## Search among sheets that contain gallium for a target minimum direct gap

Calculations with PBE+D3(BJ) in GPAW are made for one candidate at a time to find which of 12 sheets that contain gallium has a minimum direct gap of 1.54 eV to within 0.03 eV.

The mean nearest-neighbour distance of each candidate is known from earlier calculations and is listed below.

```
candidate,form,mean nearest-neighbour distance (Å)
AlGaIn2Te2Se2,single layer,2.58
GaInSeS,"turned 180°, Se over Ga",2.51
Ga2SeS,"turned 180°, S over Ga",2.42
GaInSe3,single layer,2.51
GaTlTeSe,single layer,2.67
Ga8Se5S3,2 layers,2.41
GaSe,"parallel, Se over Ga",2.47
Ga4Te2SeS,3 layers,2.48
Ga2Te2ICl,single layer,2.48
Ga3InSe2S2,2 layers,2.42
AlGaTe2,3 layers,2.58
GaSbSe2S,single layer,2.63
```

Guiding rule, from earlier results for sheets that contain gallium: the mean nearest-neighbour distance and the minimum direct gap mostly move in opposite directions, so a larger mean nearest-neighbour distance points to a smaller minimum direct gap. The search begins with Ga4Te2SeS, for which the result is 0.93 eV. Too low. Moving to a smaller mean nearest-neighbour distance, Ga8Se5S3 (2.41 Å) is calculated and yields 1.73 eV. Above target. The next candidate, GaSe, has a larger mean nearest-neighbour distance of 2.47 Å and returns 1.55 eV. This crystal meets the target, and no further candidates need to be checked.